The biaxial strain in the (001) plane giving a volume per atom of 5.63 Å³ ± 0.01 Å³ for C (diamond) is sought. Runs are made with PBE in ABINIT. Only the settings -2.25, -1.5, -0.75 and 0 % are available for calculation.

The search begins at 0 %, which gives 5.70 Å³.

Because stretching a crystal usually gives it more volume, and the value obtained so far is too high, the search was moved to -1.5 %. This run gave 5.55 Å³.

By a straight line through the two latest results, the target lies at about -0.70 %. The run at -0.75 %, nearest to it, gives 5.63 Å³.

This meets the target of 5.63 Å³ within the tolerance. No further runs were made.